Using SevenNet-0 in SevenNet 0.13.0, we calculate the elastic constant C44 of 10 crystals with the cubic Laves structure one after the other until one reaches 27 GPa within 1 GPa. For each candidate, the volume per atom is already known from previous calculations. The table collects these values.

| candidate | volume per atom (Å³) |
|---|---|
| ZrFe2 | 14.597 |
| MgZn2 | 16.862 |
| NaAs2 | 22.580 |
| LaAl2 | 22.504 |
| KP2 | 19.139 |
| ThNi2 | 16.294 |
| KPb2 | 37.014 |
| ThIr2 | 19.135 |
| KSn2 | 32.659 |
| ZrMn2 | 14.506 |

The choice of the next candidate follows a trend seen in earlier results for crystals with the cubic Laves structure: a larger volume per atom mostly comes with a lower elastic constant C44. The search starts with KPb2. Its elastic constant C44 is 10 GPa. Since the result falls short of the target, the next candidate has a smaller volume per atom. We take KSn2 (32.659 Å³) and find 14 GPa. A straight line through the last two results puts the target at a volume per atom of about 18.505 Å³. Among the remaining candidates, ThIr2 comes nearest (19.135 Å³), and it gives 44 GPa. The value lies above the target. We therefore choose NaAs2, with a larger volume per atom of 22.580 Å³, and obtain 1 GPa. From a linear estimate through the last two points, the target requires a volume per atom near 20.497 Å³. The nearest remaining candidate is KP2, at 19.139 Å³, which gives 27 GPa. Here the result agrees with the target of 27 GPa, which identifies this crystal as the one sought.